## Adjustment of the ionisation energy of CdI2 (single layer) by variation of the biaxial strain in its plane

The question is at which biaxial strain in its plane the ionisation energy of CdI2 (single layer) reaches 6.82 eV, within 0.01 eV. It is answered by r2SCAN calculations in VASP. The runs are restricted to 0, +1, +2 and +3 %.

The first run is made at 0 %, and 6.70 eV is obtained. Too low a value was returned by the first run, made at an extreme setting. This left settings on a single side, of which +1 % was taken next. It gave 6.77 eV. The linear estimate from the last two runs is about +1.7 %. At +2 %, the closest setting available, 6.83 eV is obtained. With this, the target of 6.82 eV is met within the tolerance, and the search is ended.